The mean nearest-neighbour distance of Si7GeC8 (R3m) should come to 1.881 Å, within 0.001 Å. The question is which biaxial strain in the (0001) plane achieves this. Runs with r2SCAN+rVV10 in the unnamed code are used to find out. The search is limited to -0.8, 0, +0.8 and +1.6 %. Runs cannot be made at any other setting.

First run: at 0 %, the value is 1.889 Å.

So far the result is too high. Since stretching a crystal usually moves its atoms apart, the search moves to -0.8 %. That run gives 1.882 Å. This lies within the tolerance. The search took two runs.